Target band gap within crystals that contain tin

Task: among 13 crystals that contain tin, find one with a band gap of 1.71 eV to within 0.10 eV. Candidates are calculated one after another with PBE in FLEUR. Before these calculations, all structures had been relaxed with PBEsol.

Known mean atomic mass values for the candidates:

| candidate | structure | mean atomic mass (u) |
|---|---|---|
| MnPtSn | half-Heusler | 123 |
| SiGeSnPb | Pm | 107 |
| SiSn3O8 | Cmmm | 43 |
| LaSn2 | Cmmm | 125 |
| SiGeSn2 | P-4m2 | 85 |
| MgZnSiSnO6 | R3 | 33 |
| Na2SnPbI6 | P4/mmm | 113 |
| Ca3Y3Sn2 | Pmmm | 78 |
| InAu3Sn | P2/m | 165 |
| SiGe2SnO8 | Pmmm | 35 |
| SiSn3C4 | P-43m | 54 |
| Sr2SnO4 | I4/mmm | 51 |
| Ge3SnO8 | Immm | 39 |

The choice is guided by earlier results for crystals that contain tin, where a higher mean atomic mass mostly came with a smaller band gap.

1. SiGeSn2 goes first and gives 0.00 eV.
2. Below target. Next is MgZnSiSnO6, with a lower mean atomic mass (33 u). Result: 2.65 eV.
3. The linear estimate points to a mean atomic mass of about 51 u. Closest among the rest is Sr2SnO4, with 51 u. Result: 2.91 eV.
4. The result for Sr2SnO4 goes against the guide, so there is more at play than mean atomic mass. We keep going. Since the value exceeds the target, the next candidate is Ca3Y3Sn2, whose mean atomic mass is higher at 78 u. Its result is 0.00 eV.
5. Drawing a straight line through the two latest points suggests a mean atomic mass near 62 u. So next is SiSn3C4 (54 u): 1.70 eV.

That settles it: this is the crystal we were looking for.